# A set maximum instantaneous d-shell moment sought among crystals with the Heusler structure

Calculations with PBEsol+DMFT in w2dynamics were run on 12 crystals with the Heusler structure, one at a time, to find one whose maximum instantaneous d-shell moment reached 1.286 μB within 0.100 μB. Before these runs, the structures had been relaxed using PBEsol. The calculations assume a paramagnet at 600 K.

Values of maximum lasting d-shell moment from earlier calculations, one per candidate:

| candidate | max. lasting moment of a d shell (μB) |
|---|---|
| LiCo2Si | 0.10 |
| MnCo2Si | 3.27 |
| Co2ReSi | 0.40 |
| MnCo2Pb | 3.60 |
| FeCo2Si | 2.48 |
| MnFe2Si | 2.67 |
| MnInPd2 | 3.97 |
| MnCo2Sn | 3.52 |
| CrCo2Ge | 2.84 |
| MgCo2Si | 0.16 |
| HfAlPd2 | 0.02 |
| MnCo2Ge | 3.37 |

The next candidate was chosen using earlier results for crystals with the Heusler structure, in which a larger maximum lasting d-shell moment mostly came with a larger maximum instantaneous d-shell moment.

Started with MnCo2Pb, which gave 3.738 μB. Result too high. Moved to a smaller maximum lasting d-shell moment with Co2ReSi (0.40 μB): 1.431 μB. Linear estimate from the last two results: target at a maximum lasting d-shell moment of about 0.20 μB. Closest remaining candidate was MgCo2Si (0.16 μB). Result: 1.307 μB. Its result lay within the tolerance, so this was the crystal looked for. The search ended after three runs.